## Lattice parameter a of MgTe (wurtzite) as a function of share of Te replaced by S

We asked at which share of Te replaced by S the lattice parameter a of MgTe (wurtzite) reaches 4.5925 Å, to within 0.0300 Å, and answered this with PET-MAD-S 1.6 calculations in UPET 0.3.1. Runs could be performed only at 0, 25, 50, 75 and 100 %.

At 75 %, the first calculation yields 4.1519 Å. This is too low, and a single run does not show in which direction to move, so a second run was made at 100 %. It gives 4.0281 Å. The last step took the value further from the target. Going the other way, to 50 %, gives 4.2863 Å.

Moving in the same direction, but further, to 25 %, gives 4.4253 Å. The last step went in the right direction but not far enough, so the next run goes further, to 0 %. It gives 4.5734 Å. The result falls within the tolerance, which completes the search after five runs.